Using PBEsol in GPAW 26.7.0, we look for the biaxial strain in the (001) plane at which the volume per atom of BaSrTi2O6 (P4/mmm) comes to 12.488 Å³, with a tolerance of 0.040 Å³. Only the settings -1.5, 0, +1.5 and +3 % are open to us for calculations.

At 0 %, our first run yields 12.242 Å³. So far the result is too low. We know that stretching a crystal usually gives it more volume. This points to +1.5 %, which yields 12.497 Å³. The result falls within the tolerance, so no further run is needed. Interpolation between the runs places the exact value of 12.488 Å³ at about +1.45 %.